Searching crystals that contain lithium for a wanted density of states at the Fermi level

The question is which of 11 crystals that contain lithium has a density of states at the Fermi level of 0.292 states/eV per atom, within 0.030 states/eV per atom. It is answered by calculating the density of states at the Fermi level of the candidates one by one, with PBEsol in VASP. For all candidates, the mean atomic mass is known in advance. It is given in the table below.

```
candidate          mean atomic mass (u)
LiLa3In4 (I4mm)                     110
Li2TaOsO6 (R3)                       48
LiWO2 (R-3m)                         56
LiZrC4 (P-1)                         24
LiTiO2 (R-3m)                        22
Li2TaOsSe6 (R3)                      86
Li2Ga (P-62m)                        28
LiMoO2 (R-3m)                        34
LiNiO2 (R-3m)                        24
LiGa2 (P6/mmm)                       49
LiTa2Mo (Heusler)                   116
```

From earlier results it is known that, for crystals that contain lithium, the density of states at the Fermi level is mostly higher when the mean atomic mass is higher. This rule, which is limited to crystals that contain lithium, is followed here.

First, Li2TaOsSe6 is calculated, and a value of 0.720 states/eV per atom is found. The result lies above the target. For this reason Li2Ga is taken next, as its mean atomic mass is lower (28 u). A value of 0.277 states/eV per atom is obtained. This result lies within the tolerance, and the search among the crystals is stopped here after two runs.